Searching among crystals of space group P4/mmm that contain platinum for a set value of volume per atom

The question is which of 11 crystals of space group P4/mmm that contain platinum has a volume per atom of 13.51 Å³, within 0.20 Å³. The volume per atom is calculated one candidate at a time with SevenNet-0 in SevenNet 0.13.0.

The table below lists the mean atomic mass of each candidate, which is already known.

| candidate | mean atomic mass (u) |
|---|---|
| Ga2Pt8Te | 166.15 |
| Co6PdPt | 81.89 |
| PdPtW6 | 175.57 |
| In2Pt8Te | 174.35 |
| Fe2PdPt | 103.30 |
| NiPt6Si | 157.16 |
| FePd6Pt | 111.18 |
| GaNiPt6 | 162.36 |
| Al2Pt8Te | 158.38 |
| Fe3Co2Pt | 80.08 |
| NbCo2Pt | 101.46 |

The choice of candidates follows a trend seen in earlier results for crystals of space group P4/mmm that contain platinum. In these, a higher mean atomic mass usually comes with a larger volume per atom.

Candidate one is GaNiPt6. Its calculated volume per atom is 14.95 Å³. Too high, so we move to a lower mean atomic mass. The candidate is FePd6Pt, at 111.18 u. The calculation yields 15.06 Å³. The result for FePd6Pt runs against the rule. Clearly mean atomic mass is not the only factor. With the value too high, Fe3Co2Pt is chosen next for its lower mean atomic mass of 80.08 u. Its result is 12.18 Å³. From a linear estimate through the last two points, the target lies at a mean atomic mass of about 94.44 u. NbCo2Pt, at 101.46 u, comes closest and returns 13.61 Å³. This crystal meets the requirement. The search ends after four runs.